The aim is to find the shear strain between [1-100] and [11-20] at which the minimum direct gap of AlGaSbAs (R3m) reaches 0.80 eV within 0.01 eV. Each run uses r2SCAN in GPAW. The crystal structures had been relaxed beforehand with a different method, PBEsol. Only the settings 0, +1.5, +3 and +4.5 % are available for calculation.

Starting at 0 %, the result is 0.90 eV. At the starting setting, which lies at one end of the range, the value came out too high. All remaining candidates lie on one side of this setting. Of these, +1.5 % was run next. Its result is 0.83 eV.

The last step moved toward the target without reaching it. Going further, the run at +3 % gives 0.76 eV. The results for +1.5 % and +3 % lie on either side of the target of 0.80 eV. These two settings are neighbours in the available set. Both results miss the tolerance. The nearer one belongs to +1.5 % and equals 0.83 eV. The target would be reached at about +2.1 % on a straight line between them.

The table below lists all runs described above in the order in which they were made.

```
strain (%)  minimum direct gap (eV)
0                              0.90
1.5                            0.83
3                              0.76
```